At which biaxial strain in the (001) plane does TaNbO5 (P2/m) have a minimum direct gap of 2.42 eV, to within 0.01 eV? We address this with PBEsol calculations in VASP. Runs were possible only at the settings -1.5, -0.75, 0, +0.75 and +1.5 %.

At +0.75 %, the calculation yields 2.45 eV. The target is lower than this. A second point at -0.75 % is taken to find the direction. It returns 2.58 eV. The result moved away from the target. We switch to +1.5 %, on the opposite side. This gives 2.41 eV. The tolerance is met, and the search stops after three runs. The exact target of 2.42 eV would lie at roughly +1.313 %, by interpolation between the runs.